Calculations with PBEsol0 in PySCF are used to search 12 crystals of space group P3m1 for a minimum direct gap of 4.52 eV, within 0.10 eV. One candidate is calculated at a time. Prior to these calculations, all structures were relaxed with PBE. For all candidates, the mean atomic mass is available in advance, as given in the following table.

| candidate | mean atomic mass (u) |
|---|---|
| Al2GaSb3 | 81 |
| Al3BiAs2 | 73 |
| SiGe3 | 61 |
| Al3SbAsP | 51 |
| CuAuBr2 | 105 |
| Cd2HgSe3 | 110 |
| AlGaInAs3 | 73 |
| Zn2TeSe | 84 |
| Si2Ge | 43 |
| AlBN2 | 16 |
| Si2Sn | 58 |
| InAlN2 | 42 |

For crystals of space group P3m1, earlier results indicate that the minimum direct gap is mostly smaller where the mean atomic mass is higher. This trend is used to select the next candidate. A first calculation, for Al3BiAs2, gives 1.00 eV. The result lies below the target, so AlBN2 is taken next because of its lower mean atomic mass of 16 u. It gives 7.14 eV. Drawing a straight line through the two most recent results gives a mean atomic mass of roughly 40 u. Among those left, InAlN2 (42 u) is nearest and yields 2.54 eV. The search is closed without a match. Based on the results obtained and the rule used to guide the search, the desired crystal should have a mean atomic mass between 16 u and 42 u, but none of the remaining candidates falls in that range. The closest result was that of InAlN2, at 2.54 eV.